Reaching a set volume per atom in Sr2AlSbO6 (Fm-3m) by changing the strain along [110] under uniaxial stress

Target: a volume per atom of 11.981 Å³ for Sr2AlSbO6 (Fm-3m), with a tolerance of 0.010 Å³. We vary the strain along [110] under uniaxial stress and calculate each case with LAK in VASP. Any run has to use one of 0, +0.75, +1.5 and +2.25 %. Settings in between are not available.

Run one, at 0 %: 11.911 Å³.

We are too low at the moment. We know that stretching a crystal usually gives it more volume. That points to +0.75 %, which gives 11.961 Å³.

We moved toward the target but not far enough. The next run, at +1.5 %, gives 12.013 Å³.

So the search ends without a match. +0.75 % and +1.5 % are adjacent settings that bracket 11.981 Å³, but neither is close enough. Of the two, +0.75 % is closer, giving 11.961 Å³. A linear estimate puts the crossing at about +1.04 %.